Pr2O3 (P-3m1): determination of the strain along [1-100] under uniaxial stress required for a specified volume per atom

The aim is to establish, by PBEsol calculations in VASP 6.6.1, the strain along [1-100] under uniaxial stress at which the volume per atom of Pr2O3 (P-3m1) equals 14.553 Å³ to within 0.007 Å³. The settings that can be calculated are -1.5, 0, +1.5 and +3 %. Values in between cannot be run.

The initial run was made at +3 % and gave 14.603 Å³. The result stands too high, and stretching a crystal usually gives it more volume. On that basis +1.5 % is chosen next and gives 14.551 Å³. This meets the target of 14.553 Å³ within tolerance. The search is complete after two runs.